Calculations with MEAM in LAMMPS serve to find the strain along [0001] under uniaxial stress at which the volume per atom of Al3Pt2 (P-3m1) equals 16.43 Å³ within 0.02 Å³. No settings other than -2.4, -1.2, 0, +1.2 and +2.4 % were accessible to the calculations.

Starting at +1.2 %, the result is 16.33 Å³.

Since stretching a crystal usually gives it more volume and the present value is too low, +2.4 % is the natural next setting. It yields 16.42 Å³. This is close enough to the target, and two runs suffice.